# Biaxial strain in the (0001) plane and the minimum direct gap of Sn4Se3S5 (R3m): locating a target value

Exercise: at which biaxial strain in the (0001) plane does the minimum direct gap of Sn4Se3S5 (R3m) reach 0.451 eV, within 0.020 eV? We answer this with calculations using PBE in GPAW 26.7.0. All structures were first relaxed. This was done with LDA. The runs can be done at -1.6, -0.8, 0, +0.8 and +1.6 %. No other settings are possible.

First, a run at +1.6 %. This gives 0.752 eV. Step 2. The value from the first run is too high. That run used an end setting, so all remaining settings lie on one side of it. We take 0 % next. The result is 0.619 eV. A linear estimate from the last two runs gives about −2.02 %. The nearest available setting is −1.6 %. There we get 0.442 eV. This meets the target of 0.451 eV within the tolerance. The search took three runs.

The table below lists all runs described above, in the order in which they were made.

| strain (%) | minimum direct gap (eV) |
|---|---|
| 1.6 | 0.752 |
| 0 | 0.619 |
| −1.6 | 0.442 |